The aim was a mean nearest-neighbour distance of 2.38 Å for NiPdSi2 (P2_1), within 0.01 Å, by adjusting the biaxial strain in the (100) plane. All runs were PET-OMat-S calculations in UPET. The set-up only allows runs at 0, +1.5, +3 and +4.5 %, so I can't check any intermediate values.

At 0 %, the starting point, the result was 2.43 Å. The first run used a setting at one end of the range, and its result was too high. That leaves only the settings on one side, so I tried +3 % next, which gave 2.41 Å. The last step helped but fell short, so the next run went further, to +4.5 %. The result was 2.39 Å. That falls within the tolerance, so no further runs were needed.